### Search over biaxial strain in the (001) plane for a target density of ZrN (rock salt)

This section determines the biaxial strain in the (001) plane for which ZrN (rock salt) has a density of 6.99 g/cm³, with a tolerance of 0.02 g/cm³. The calculations were done with UPET at the PET-OMAD-S level. Only the settings 0, +1.2, +2.4 and +3.6 % can be run.

At 0 %, the calculated value is 7.42 g/cm³.

The current result is too high. Since stretching a crystal usually lowers its density, the next run uses +2.4 %, on the side this indicates. It gives 7.13 g/cm³.

A straight line through the last two runs reaches the target at about +3.6 %. The nearest available setting is +3.6 %, which gives 7.00 g/cm³.

This is within the tolerance, and the search ends.

The table below gives the complete sequence of runs.

<table>
<tr><th>strain (%)</th><th>density (g/cm³)</th></tr>
<tr><td>0</td><td>7.42</td></tr>
<tr><td>2.4</td><td>7.13</td></tr>
<tr><td>3.6</td><td>7.00</td></tr>
</table>